Finding the biaxial strain in the (001) plane that gives MgZnO2 (I-42d) a chosen maximum zone-centre phonon frequency without LO shift

The question is which biaxial strain in the (001) plane gives MgZnO2 (I-42d) a maximum zone-centre phonon frequency without LO shift of 535.24 cm⁻¹, with a tolerance of 0.80 cm⁻¹. Runs with PBEsol in VASP settle it. We can run the calculation only at -0.75, 0, +0.75 and +1.5 %.

The first run, at 0 %, gives 545.61 cm⁻¹.

Too high a value and only one run leave the direction open. A second calculation at -0.75 % returns 550.84 cm⁻¹.

Drawing a straight line through the last two results, we expect the target at about +1.49 %. The nearest setting we can use is +1.5 %, which yields 535.60 cm⁻¹.

This meets the target 535.24 cm⁻¹ within the tolerance and ends the search after three runs.